### Ga2InN3 (Cm): lattice parameter a controlled by share of Ga replaced by Sc

For Ga2InN3 (Cm), the share of Ga replaced by Sc is sought at which the lattice parameter a comes to 17.5204 Å (within 0.0600 Å). The runs use PBEsol in VASP 6.6.1. Runs are possible only at the following settings: 0, 25, 50, 75 and 100 %.

The first run, at 50 %, gives 17.7236 Å. The value is above the target, but one run cannot show the direction. At 25 % the result is 17.5612 Å. The result is close enough to 17.5204 Å, and the search is complete after two runs.